# Control of band gap in LaTaO4 (Cmc2_1) by biaxial strain in the (001) plane

The aim is to find the biaxial strain in the (001) plane that brings the band gap of LaTaO4 (Cmc2_1) to 3.35 eV with a tolerance of 0.02 eV. Calculations are carried out at the PBEsol level in Quantum ESPRESSO. The search is restricted to the discrete settings 0, +1.2, +2.4 and +3.6 %.

The first calculation, at +2.4 %, gives 3.11 eV. With the result too low and only one point available, the trend cannot be inferred, so we also calculate at +1.2 %, obtaining 3.22 eV.

From a linear estimate through the last two points, the target should lie at roughly -0.2 %. At 0 %, the closest available setting, we obtain 3.35 eV. The result agrees with 3.35 eV to within the tolerance, so the search ends here, after three runs in total.